Adjusting the biaxial strain in the plane normal to [001] to set the shortest interatomic distance of InBi (P4/nmm)

For InBi (P4/nmm), we searched for the biaxial strain in the plane normal to [001] yielding a shortest interatomic distance of 3.153 Å within 0.001 Å, with each run calculated at the PBE+D3(BJ) level in the unnamed code. Runs can be carried out only at -3.27, 0, +0.83, +1.21 and +3.82 %, with no intermediate settings.

A first calculation at -3.27 % gives a value of 3.130 Å. So far the value is too low. It is known that stretching a crystal usually moves its atoms apart, and the search therefore continues with +0.83 %, for which we obtain 3.153 Å. This value is within the tolerance, so the search ends after two runs.